There are 12 crystals that contain germanium to choose from. We look for one with a band gap of 1.07 eV, within 0.20 eV, calculating one candidate at a time with HSE06@PBE in GPAW 26.7.0. The crystal structures had been relaxed beforehand with a different method, PBE.

The following table gives the known mean atomic mass of each candidate.

| candidate | mean atomic mass (u) |
|---|---|
| Ge2SnTe3 (Cm) | 108 |
| GeSnO4 (P2_1) | 43 |
| ZrHfSiGeS8 (I-4) | 52 |
| GeO2 (P6_422) | 35 |
| MgZn3Ge4O12 (C2) | 35 |
| Si4GeSnN8 (R3m) | 30 |
| CsGeI2Br (Fmmm) | 108 |
| RbKAl2Ge2O8 (P3) | 32 |
| Mg4SiGeO8 (P3m1) | 23 |
| SrSiGe2S5 (Cm) | 47 |
| GaAuGeTe2Se2 (C2) | 107 |
| Si2GeSn3O12 (P2) | 38 |

Among crystals that contain germanium, a higher mean atomic mass has in earlier results mostly gone together with a smaller band gap. The search draws on this tendency. For Si4GeSnN8, the first candidate, the calculation yields 3.43 eV. The result exceeds the target. We therefore turn to ZrHfSiGeS8, whose mean atomic mass of 52 u is higher. Its value is 1.10 eV. The tolerance is satisfied. The search ends with this crystal.